Finding a target band gap among crystals that contain gallium

Which of 13 crystals that contain gallium has a band gap of 2.9 eV, within 0.1 eV? The band gap is calculated with r2SCAN in the unnamed plane-wave code, one candidate at a time. Each candidate's mean atomic mass is known beforehand:

```
candidate     structure  mean atomic mass (u)
YAl3Ga2N6            Cm                    33
AgGaS2             Amm2                    60
Al2GaAg3O6         C2/m                    45
GaCuTe2        I4_1/amd                    97
Zr2GaC         P6_3/mmc                    66
YScAlGaN4            Pm                    36
Ga2InBAs4          P3m1                    71
Al2Ga2SbAs3        Amm2                    67
Al3Ga2InAs6        P31m                    65
YGa2N3           P2_1/m                    45
Al3Ga3As4P2          P1                    54
Ga2HgSe2           R-3m                   100
AlGaCd2As2S2         Pm                    67
```

Earlier results for crystals that contain gallium show that those with a higher mean atomic mass mostly have a smaller band gap. This guides the choice of the next candidate. For Al3Ga2InAs6, the first candidate, the result is 1.3 eV. That is below the target, so the next candidate has a lower mean atomic mass: YScAlGaN4, at 36 u. It gives 2.2 eV. The result is too low. We move to a crystal with a lower mean atomic mass, YAl3Ga2N6 (33 u), which gives 2.9 eV. The result is within the tolerance. This is the crystal we were searching for.